**Searching crystals of two elements for a target formation energy**

We look for a crystal among 9 crystals of two elements with a formation energy of -0.75 eV/atom. A result within 0.06 eV/atom counts. Each candidate is calculated on its own with MACE-MPA-0+D3(BJ) in MACE.

The following table gives the mean nearest-neighbour distance of every candidate, taken from earlier calculations.

\begin{tabular}{lrr}
\hline
candidate & structure & mean nearest-neighbour distance (Å) \\
\hline
BP & zinc blende & 1.94 \\
GaSe & R3m & 2.45 \\
SiGe7 & P3m1 & 2.43 \\
PtI2 & P2\_1/c & 2.62 \\
Bi2Se3 & R-3m & 2.91 \\
GeO2 & P3\_121 & 1.76 \\
SnO2 & I4\_1/amd & 2.06 \\
MoS2 & R3m & 2.41 \\
CdO2 & Pa-3 & 1.78 \\
\hline
\end{tabular}

Among crystals of two elements, a larger mean nearest-neighbour distance mostly goes with a higher formation energy. This is known from earlier results. It guided my choice.

1. For BP, the first candidate, we get -0.46 eV/atom.
2. That value is too high. We move to a smaller mean nearest-neighbour distance and take GeO2, whose mean nearest-neighbour distance is 1.76 Å. The result is -1.83 eV/atom.
3. The last two results give a linear estimate of about 1.90 Å for the mean nearest-neighbour distance. Among those left, CdO2 is nearest, at 1.78 Å. It gives -0.76 eV/atom.

The value is close enough to -0.75 eV/atom. This crystal is the answer.